A wanted density for Tl3AsSe3 (R3m): finding the right share of Se replaced by S

Here it is shown how the share of Se replaced by S can be found at which the density of Tl3AsSe3 (R3m) equals 6.89 g/cm³ to within 0.03 g/cm³. Each run is a calculation with PBE in CP2K 2026.2. It should be kept in mind that runs are possible at 0, 33.3, 66.7 and 100 % and at no other settings.

First, the calculation is run at 66.7 %, giving 6.51 g/cm³. This value is too low. From a single run it cannot be told in which direction to go, so a second run is made at 100 %. It gives 6.37 g/cm³. The last step was in the wrong direction. For this reason the next calculation is made at 0 %, on the other side, and 6.89 g/cm³ is found. The target is therefore met within the tolerance, and the search ends here after three runs.